The density of Si7GeSn4 (Pm) should come to 4.39 g/cm³, within 0.01 g/cm³. The biaxial strain in the (001) plane that achieves this is sought with PBEsol in GPAW. The available settings are -3, -2, -1 and 0 %, and nothing in between can be run.

Run one: -2 %, giving 4.33 g/cm³. Because stretching a crystal usually lowers its density, a value that is too low calls for a move toward -3 %. There the result is 4.39 g/cm³. Here the search ends, since the result is within the tolerance.